Pressure as a control on the mean nearest-neighbour distance of B6P (R-3m)

The target is a mean nearest-neighbour distance of 1.7515 Å for B6P (R-3m), within 0.0009 Å. We calculate with PET-OMat-S in UPET to locate the pressure that gives it. Runs are available at 0, 1.5, 3 and 6 GPa and at no other setting.

A first calculation at 0 GPa gives 1.7693 Å. The value so far is too high. Since pressure usually brings the atoms closer together, the search moves to 3 GPa, which gives 1.7599 Å.

The last two runs define a straight line that hits the target at about 5.7 GPa. We calculate at the nearest available setting, 6 GPa, which gives 1.7512 Å. The result lies within the tolerance, which ends the search after three runs.